The task: among 13 crystals that contain selenium, find one whose density is 5.465 g/cm³, within 0.100 g/cm³. We run PET-MAD-S 1.6 in UPET for one crystal at a time. We do not need to calculate the mean atomic mass. It is known for all candidates:

```
candidate           mean atomic mass (u)
In2CuAsSe2 (I-4m2)                    88
Mg2Zn2TeSeS2 (P1)                     56
Zn3Cd2PbSe6 (Cm)                      92
Cd3SeS2 (I-4m2)                       80
Zn2Hg2SeS3 (P3m1)                     88
HgCdSe2 (C2)                         118
GaInSe2 (I222)                        86
ZnHg2Te2Se (Imm2)                    133
Rb2CdSe2O6 (R-3m)                     49
Mg4Te3Se (P-43m)                      70
ZnGaAuSe3 (Cm)                        95
Cu6TeSe5 (P3m1)                       75
Hg8Te3Se3S2 (Pm)                     143
```

To choose, we use what earlier results show for crystals that contain selenium. Those with a higher mean atomic mass mostly have a higher density as well.

1. We begin with Hg8Te3Se3S2 and get 7.688 g/cm³.
2. This is too high, so we go to a crystal with a lower mean atomic mass. That is Zn3Cd2PbSe6, with 92 u. Its result is 5.849 g/cm³.
3. Using a straight line through the last two results, we aim for a mean atomic mass near 81 u. The best match left is Cd3SeS2, at 80 u. It gives 5.023 g/cm³.
4. A linear estimate through the last two points gives a mean atomic mass of about 86 u. Among the remaining crystals, GaInSe2 is nearest (86 u). We get 5.447 g/cm³.

GaInSe2 gives 5.447 g/cm³. That meets the target of 5.465 g/cm³. It took four runs.